This search looks for the biaxial strain in the (10-10) plane that brings the band gap of AlN (wurtzite) to 4.302 eV. A deviation of up to 0.009 eV is accepted. All runs use PBEsol in SIESTA. The set of possible settings was limited to -2.4, -1.6, -0.8 and 0 %.

The starting point is −2.4 %. It gives 4.329 eV. Since the first setting lies at one end of the range, a result that is too high leaves only one side open. The search moves to −0.8 %. This run gives 4.232 eV.

By a linear estimate, the target lies at roughly −1.95 %. The run is made at −1.6 %, the nearest available setting. It returns 4.286 eV. Between −2.4 % and −1.6 % there is no further setting to try. The target of 4.302 eV falls between their results, yet neither is close enough. Of the two, −1.6 % comes closest with 4.286 eV. A straight line through both results crosses the target at roughly −1.90 %.